This search goes through 11 crystals that contain rhenium for a Young's modulus of 100.64 GPa, within 1.00 GPa. PBE+D3(BJ) calculations in the unnamed plane-wave code treat one candidate at a time. The table lists the formation energy of each candidate, taken from earlier calculations.

<table>
<tr><th>candidate</th><th>formation energy (eV/atom)</th></tr>
<tr><td>ReMoS4 (Pmmn)</td><td>-0.724</td></tr>
<tr><td>ReWTeS3 (P3m1)</td><td>-0.529</td></tr>
<tr><td>ReTeS (R3m)</td><td>-0.097</td></tr>
<tr><td>ReSeS (P3m1)</td><td>-0.258</td></tr>
<tr><td>ReSeS (P6_3mc)</td><td>-0.264</td></tr>
<tr><td>Re2TeSe3 (P-3m1)</td><td>-0.014</td></tr>
<tr><td>ReW3Se8 (P-6m2)</td><td>-0.440</td></tr>
<tr><td>ReTeS (P6_3mc)</td><td>-0.106</td></tr>
<tr><td>ReMoS4 (Pm)</td><td>-0.722</td></tr>
<tr><td>ReMoSe2S2 (P3m1)</td><td>-0.548</td></tr>
<tr><td>ReSeS (R3m)</td><td>-0.265</td></tr>
</table>

In earlier results for crystals that contain rhenium, formation energy and Young's modulus mostly move in opposite directions. A candidate with a higher formation energy is therefore expected to have a lower Young's modulus.

The first candidate is ReW3Se8, with a Young's modulus of 94.21 GPa. That is too low, so the next candidate has a lower formation energy: ReMoSe2S2, at -0.548 eV/atom. It gives 94.49 GPa. Too low. Next comes ReMoS4 (Pm), with a lower formation energy of -0.722 eV/atom. Result: 94.91 GPa. The last result is too low. A lower formation energy points to ReMoS4 (Pmmn) (-0.724 eV/atom), which gives 100.10 GPa. That matches 100.64 GPa within the tolerance. The search stops after four runs.